From 15 crystals of space group C2/m, a crystal with a maximum zone-centre phonon frequency without LO shift of 363 cm⁻¹, within 20 cm⁻¹, was sought. Each candidate was calculated individually with MACE-MPA-0 in MACE 0.3.16.

The table below gives the mean nearest-neighbour distance for each candidate, as obtained in previous calculations.

| candidate | mean nearest-neighbour distance (Å) |
|---|---|
| Ca4SeCI2 | 2.77 |
| CsNdNi4As4 | 2.53 |
| Zr2HfN3 | 2.26 |
| ZrHfNb2O8 | 2.08 |
| La4CuPdO8 | 2.17 |
| Nb2Co7 | 2.43 |
| Ti2NbVN4 | 2.08 |
| MnFeNi4Pt2 | 2.61 |
| Ta2NbMoC4 | 2.20 |
| NbWGe4 | 2.75 |
| ZrHf2TiN4 | 2.22 |
| Pb6SeS5 | 3.00 |
| TaNb4As5 | 2.59 |
| Hg2Pb3Se5 | 2.92 |
| Al6Ag | 2.82 |

Candidates were selected using the trend found earlier for crystals of space group C2/m: a larger mean nearest-neighbour distance mostly came with a lower maximum zone-centre phonon frequency without LO shift.

The search began with Ta2NbMoC4, which gave 650 cm⁻¹.

The result was too high, so a crystal with a larger mean nearest-neighbour distance was chosen next: MnFeNi4Pt2, with a mean nearest-neighbour distance of 2.61 Å. It gave 280 cm⁻¹.

According to a linear estimate, the target corresponded to a mean nearest-neighbour distance of about 2.52 Å. The next candidate was CsNdNi4As4 (2.53 Å), which gave 234 cm⁻¹.

Contrary to the expected trend, CsNdNi4As4 gave a value further from the target, which showed that the mean nearest-neighbour distance was not the sole factor. The search was continued. As the last result was too low, the search moved to a smaller mean nearest-neighbour distance and took Zr2HfN3 (2.26 Å), giving 488 cm⁻¹.

From the last two results, a straight line indicated a mean nearest-neighbour distance of about 2.39 Å. Of the crystals not yet calculated, Nb2Co7 (2.43 Å) was closest and gave 355 cm⁻¹.

This crystal was therefore the one sought, and the search ended.